Finding the share of O replaced by S at which CaZrO3 (Pnma) reaches the wanted lattice parameter c

The task was to find, by calculation with PBE in VASP, the share of O replaced by S at which CaZrO3 (Pnma) has a lattice parameter c of 6.5785 Å within 0.0300 Å. I should say that runs are possible at 0, 16.7, 91.7 and 100 % and at nothing in between.

The first setting tried was 91.7 %, and it gave 6.4947 Å. That is too low, and from one run alone it isn't clear which way to go, so the second run was at 0 %. It gave 5.6209 Å. This was the wrong direction. Trying 100 % on the other side instead gave 6.5767 Å. This result is close enough to 6.5785 Å, so no further runs are needed. The search took three runs in total.